Aim of these runs: find the biaxial strain in the (0001) plane at which the density of Cd3SeS2 (P3m1) comes to 5.279 g/cm³ within 0.008 g/cm³. Method: PET-MAD-S 1.6+D3(BJ), program: UPET. The settings available to me are -3, -2, -1 and 0 %, and no others.

Starting point: -1 %, giving 5.159 g/cm³.

The value so far is too low. Since stretching a crystal usually lowers its density, I moved to -3 %, which gives 5.276 g/cm³.

This is close enough to 5.279 g/cm³, and the search ends.